Among 12 crystals that contain phosphorus, we look for a Young's modulus of 80 GPa, allowing 1 GPa. Candidates are calculated one after another with PET-OMat-S in UPET.

Earlier calculations give the volume per atom of each candidate, listed below.

```
candidate,structure,volume per atom (Å³)
In4SbAsP2,Pmm2,29.601
Al2Ga4As5P,Cm,23.217
Al6Ag2AsP3Te4,Fmm2,26.046
AlIn2As2P,Imm2,26.283
BaZrP2O8,P-3m1,15.638
Ca3Ag3Sb2P,P-6,23.547
Al3In3Sb4AsP,Cm,30.253
Al5GaSb4AsP,Pm,27.259
Mg6Sb2AsP,C2/m,25.893
Al2In4As3P3,Pmm2,25.843
Al3In3Sb4P2,Cm,29.650
AlTlAsP,P3m1,25.770
```

We are guided by a trend from earlier results for crystals that contain phosphorus: a larger volume per atom mostly comes with a lower Young's modulus.

Al2Ga4As5P comes first, and its Young's modulus is 100 GPa. The result is above the target. Next is In4SbAsP2, with a larger volume per atom of 29.601 Å³, giving 65 GPa. A straight line through the last two results puts the target at a volume per atom of about 26.865 Å³. The closest remaining candidate is Al5GaSb4AsP (27.259 Å³), which gives 80 GPa. The search ends here, since this crystal is the one that matches 80 GPa.